# Which of the crystals of two elements has the wanted effective electron mass

Below, 12 crystals of two elements are examined one at a time until one has an effective electron mass within 0.03 mₑ of 0.46 mₑ. Each effective electron mass is calculated with PBEsol in Quantum ESPRESSO 7.5. The band gap of each candidate is known from earlier calculations and is listed below.

```
candidate   structure  band gap (eV)
MgH2           rutile           3.47
SiC          wurtzite           2.13
Li3P            Fm-3m           1.48
Li3P         P6_3/mmc           0.60
Y2O3           P2_1/m           2.75
GeF2       P2_12_12_1           3.87
KH          rock salt           3.25
Ga2S3              Cc           1.76
RbCl        rock salt           4.90
Si13Ge             Cm           0.46
SrS         rock salt           2.29
Si4Ge             R3m           0.42
```

The choice is guided by what earlier results show for crystals of two elements: where the band gap is larger, the effective electron mass is mostly larger as well. We start with GeF2. Its effective electron mass is 0.95 mₑ. The value is too high, which points to a smaller band gap. The next choice, Li3P (Fm-3m) at 1.48 eV, yields 0.45 mₑ. This crystal meets the target of 0.46 mₑ, and the search stops after two runs.